The target is a band gap of 5.340 eV, with a tolerance of 0.100 eV, among 15 crystals that contain magnesium. Each candidate is calculated in turn with r2SCAN in VASP 6.6.1. The table below lists the mean nearest-neighbour distance of each candidate, taken from earlier calculations.

| candidate | structure | mean nearest-neighbour distance (Å) |
|---|---|---|
| MgCd2HgSe4 | Cm | 2.6202 |
| Sr2MgTeO6 | P4/mmm | 2.0567 |
| Mg2ZnIn | Imm2 | 2.8806 |
| Mg4AgAu3 | Im-3m | 2.8320 |
| MgGeSbAs | P1 | 2.5369 |
| MgZnO2 | I4_1/amd | 2.0956 |
| Y2MgAg2Sn | P3m1 | 2.8812 |
| Mg2ZnAs2P4 | P-42m | 2.4849 |
| MgCdGe2As4 | I-4 | 2.4889 |
| MgZnSn2As4 | Ama2 | 2.5094 |
| Mg4TeS3 | P3m1 | 2.4836 |
| Mg4HgTe5 | I-4 | 2.7988 |
| Mg2Al3GaO8 | R-3m | 1.9274 |
| MgZnO2 | C2/m | 2.1072 |
| MgZnO2 | P-4m2 | 1.9673 |

Guided by earlier results for crystals that contain magnesium, the search assumes that a larger mean nearest-neighbour distance mostly means a smaller band gap.

The search begins with Mg4TeS3, which gives 1.893 eV. With the result too low, Mg2Al3GaO8 follows, having a smaller mean nearest-neighbour distance of 1.9274 Å. It gives 5.321 eV. With this result, the search has found its crystal.